The aim is to find, among 13 crystals of four elements, a crystal with a maximum zone-centre phonon frequency without LO shift of 453.61 cm⁻¹ within 10.00 cm⁻¹. Candidates are calculated one after another with PBEsol in VASP 6.6.1. For each candidate, the bulk modulus is already available from earlier calculations.

```
candidate,structure,bulk modulus (GPa)
Cs2VPbCl6,Fm-3m,33
ScAlGa2N4,Cmmm,229
MgZnAl4Se8,F-43m,71
Al2In2Bi3P,Pmm2,45
CaMgGe2O6,R-3,113
In4SbAsP2,Cm,56
MgSnSeC,R3m,50
Al2InAs2P,Cm,71
ZrTi2CN2,I4/mmm,266
Al3Ga2AsP4,R3m,83
ZnCd2TeS2,P3m1,54
In3SbAsP,Pm,53
AlInBiAs,Pmm2,49
```

Within crystals of four elements, those with a higher bulk modulus have mostly shown a higher maximum zone-centre phonon frequency without LO shift in earlier results, and this guides the search.

For ZnCd2TeS2, the first candidate, the calculated maximum zone-centre phonon frequency without LO shift is 295.60 cm⁻¹. This is too low, so a crystal with a higher bulk modulus is tried next: CaMgGe2O6, whose bulk modulus is 113 GPa. It gives 641.19 cm⁻¹. A linear estimate based on the last two results points to a bulk modulus of about 81 GPa, and Al3Ga2AsP4, the nearest remaining candidate at 83 GPa, yields 452.97 cm⁻¹. That matches the target of 453.61 cm⁻¹, so this is the crystal that was sought.